## YNiBi (half-Heusler): the pressure that gives a chosen mean nearest-neighbour distance

Search over pressure for YNiBi (half-Heusler). Target mean nearest-neighbour distance: 2.7175 Å within 0.0030 Å. Each run is an LDA calculation in GPAW 26.7.0. The choice is limited to 0, 2, 4 and 8 GPa. Runs at other settings are not possible.

First setting 0 GPa. The value comes out as 2.7346 Å. The result is too high. From physics, pressure usually brings the atoms closer together. That points to 4 GPa as the next setting. 4 GPa gives 2.7012 Å. A straight line through the last two runs reaches the target at about 2.0 GPa. The nearest available setting is 2 GPa. It gives 2.7173 Å. This is close enough. The search is complete after three runs.